Which of the silicon-doped crystals that contain nitrogen has the wanted substitution energy

The task is to find, among 11 silicon-doped crystals that contain nitrogen, one with a substitution energy of -2.285 eV, give or take 0.300 eV. Each candidate is calculated in turn with PBE in Quantum ESPRESSO 7.5. Earlier calculations already give the distance to the site's neighbours of each candidate. The table below lists them.

\begin{tabular}{lrrr}
\hline
candidate & crystal structure & defect & mean distance to neighbours (Å) \\
\hline
ScAlN2 & C2/m & Si-doped, cell of 24 atoms & 2.067 \\
AlGaIn2N4 & I-4 & Si-doped, cell of 32 atoms & 1.796 \\
Ge3N4 & P6\_3/m & Si-doped, cell of 28 atoms & 1.761 \\
Ca2HN & P-3m1 & Si-doped, cell of 36 atoms & 2.723 \\
Sc2InN3 & P-3m1 & Si-doped, cell of 24 atoms & 2.500 \\
Sc3GaN4 & Pmm2 & Si-doped, cell of 32 atoms & 2.007 \\
GaN & wurtzite & Si-doped, cell of 36 atoms & 2.265 \\
Sc3AlN4 & Pm-3m & Si-doped, cell of 32 atoms & 2.405 \\
Ga4PN3 & P-43m & Si-doped, cell of 32 atoms & 2.372 \\
YSc4N5 & R-3m & Si-doped, cell of 30 atoms & 2.518 \\
Ga4P3N & P-43m & Si-doped, cell of 32 atoms & 2.420 \\
\hline
\end{tabular}

Past calculations on silicon-doped crystals that contain nitrogen point to a trend. A larger distance to the site's neighbours mostly comes with a higher substitution energy. This guides the choice of candidates.

First up is Si-doped Ca2HN, with a result of 4.385 eV. This is above the target. A candidate with a smaller distance to the site's neighbours should help, and Si-doped ScAlN2 has one, at 2.067 Å. Its result is 1.897 eV. The result is too high. The next pick is Si-doped Ge3N4, with a smaller distance to the site's neighbours of 1.761 Å. It returns -2.393 eV. This crystal matches -2.285 eV closely enough. The search is over.